The task is to find a crystal with a maximum zone-centre phonon frequency without LO shift of 853 cm⁻¹, within 6 cm⁻¹, among 10 crystals that contain silicon. Calculations run one by one with rigid-ion Morse in LAMMPS 22 Jul 2025. Known mean nearest-neighbour distances from earlier calculations, listed by candidate:

| candidate | mean nearest-neighbour distance (Å) |
|---|---|
| TiSiO4 (P-3m1) | 1.675 |
| TiSiO4 (Cmmm) | 1.841 |
| SnSiO4 (P2_12_12) | 1.803 |
| Si2GeSnO8 (C2/m) | 1.827 |
| ZrSi2SnO8 (I-4m2) | 1.681 |
| Si3Sn2O10 (Imm2) | 1.668 |
| Mg4SiSnO8 (P2/m) | 1.932 |
| Li4SiO4 (Cmcm) | 1.780 |
| TiSi2GeO8 (Pm) | 1.834 |
| SnSiO4 (C2/c) | 1.707 |

Earlier results for crystals that contain silicon show a trend. Those with a larger mean nearest-neighbour distance mostly have a lower maximum zone-centre phonon frequency without LO shift. This guides the choice of the next candidate.

1. First: ZrSi2SnO8. Result: 1055 cm⁻¹.
2. The value is too high, so the search moves to a larger mean nearest-neighbour distance. Mg4SiSnO8 has 1.932 Å, and its result is 851 cm⁻¹.

The target was 853 cm⁻¹. This crystal meets it. No further candidates are needed.